# Locating the strain along [100] under uniaxial stress at which Ta3N5 (Cmcm) reaches a target density

This section determines the strain along [100] under uniaxial stress that gives Ta3N5 (Cmcm) a density of 9.99 g/cm³, within 0.01 g/cm³, from r2SCAN calculations in VASP. The available settings are limited to -3, -1.5, 0, +1.5 and +3 %.

Our starting point is +1.5 %, with a result of 9.86 g/cm³. The current value is too low. Since stretching a crystal usually lowers its density, the next run uses -1.5 % and gives 9.95 g/cm³. The last two runs define a straight line that meets the target at about -2.8 %. We therefore calculate at -3 %, the nearest option, which gives 9.99 g/cm³. This satisfies the tolerance, and the search concludes.

We summarize all of these runs in the table below, listed in the order in which they ran.

```
strain (%)  density (g/cm³)
1.5                    9.86
-1.5                   9.95
-3                     9.99
```